This study searches for the strain along [001] under uniaxial stress that brings the mean nearest-neighbour distance of Al5GaN6 (Cm) to 1.8969 Å, to within 0.0005 Å, using PBE calculations in the unnamed plane-wave code. Only the settings -2.4, -1.6, -0.8 and 0 % were available for the runs.

We start at 0 %, where the calculation yields 1.9067 Å.
At this point the result is too high. It is known that stretching a crystal usually moves its atoms apart. This points the search toward -1.6 %, where the value is 1.9002 Å.
A linear estimate from the last two results places the target near -2.41 %, so the next run is at -2.4 %, the closest available setting. It yields 1.8966 Å.
That value is close enough to the target of 1.8969 Å, and no further runs are needed.